The aim was to find which of 10 crystals that contain yttrium has a band gap of 3.233 eV to within 0.200 eV. Candidates were calculated one after another with VASP at the optB88-vdW level. The crystal structures had been relaxed beforehand with r2SCAN.

Values of the mean atomic mass, available for all candidates beforehand, are collected below.

| candidate | structure | mean atomic mass (u) |
|---|---|---|
| LuYTl6 | P4/mmm | 186.27 |
| YScO3 | R-3c | 36.37 |
| Y2TaNbO8 | P2 | 48.30 |
| Y2AlN3 | Immm | 41.14 |
| Ba2YTaO6 | P4/mmm | 64.05 |
| La2YTi3O9 | P4/mmm | 43.62 |
| Y3In2N5 | Immm | 56.64 |
| Y2Re4SiGeC2 | Amm2 | 104.74 |
| YTaO4 | P2/c | 55.64 |
| YScIn2N4 | I-4m2 | 52.44 |

The choice of the next candidate was based on earlier results for crystals that contain yttrium, according to which a higher mean atomic mass is mostly accompanied by a smaller band gap.

The search was started with Y2Re4SiGeC2, giving 0.000 eV. The result lay below the target. Accordingly, a candidate with a lower mean atomic mass was selected, namely Y2AlN3 (41.14 u), which gave 0.728 eV. As the value was too low, YScO3 was taken next because of its lower mean atomic mass of 36.37 u. A value of 3.812 eV was obtained. The search did not yield the wanted crystal. According to the rule followed and the results collected, its mean atomic mass should lie between 36.37 u and 41.14 u. No candidate that remains untried has a mean atomic mass in this interval. The closest result was obtained for YScO3, for which 3.812 eV was computed.